We search for the thickness of a film with (0001) faces that gives Li3Bi (P6_3/mmc) an electron affinity of 2.271 eV within 0.020 eV. The electron affinity is calculated with PBE in GPAW 26.7.0. Only the settings 4.3, 8.5, 12.8 and 17 Å are available for calculation.

The first run, at 8.5 Å, gives 2.100 eV. This value is too low. One run does not show which way to move, so a second run is made at 17 Å. It gives 2.369 eV. The target lies between the results at 8.5 Å and 17 Å. The next run is at 12.8 Å, between the two, and gives 2.271 eV. The deviation from 2.271 eV is within the tolerance. In total, the search took three runs.

Every run described above appears in the table below, listed in the order it was made.

```
thickness (Å)  electron affinity (eV)
8.5                             2.100
17                              2.369
12.8                            2.271
```